Adjusting biaxial strain in the (11-20) plane to reach a target maximum zone-centre phonon frequency without LO shift in GeTe (R3m)

Using r2SCAN in GPAW, runs on GeTe (R3m) are made at several values of biaxial strain in the (11-20) plane until the maximum zone-centre phonon frequency without LO shift comes to 153.3 cm⁻¹, within 0.4 cm⁻¹. Calculations could be carried out only at the following settings: -1.6, -0.8, 0, +0.8 and +1.6 %.

At 0 %, the result was 157.6 cm⁻¹. As the value is too high and the direction is not yet known, a second point was calculated at +1.6 %. The result was 161.5 cm⁻¹. The last two results, joined by a straight line, indicate roughly -1.76 %. At -1.6 %, the closest setting, the result was 153.5 cm⁻¹. This result falls within the accepted tolerance around the target of 153.3 cm⁻¹. No further setting was tested.

The table below records each of these runs in the sequence in which it was performed.

```
strain (%)  max. phonon at Γ, no LO shift (cm⁻¹)
0                                          157.6
1.6                                        161.5
-1.6                                       153.5
```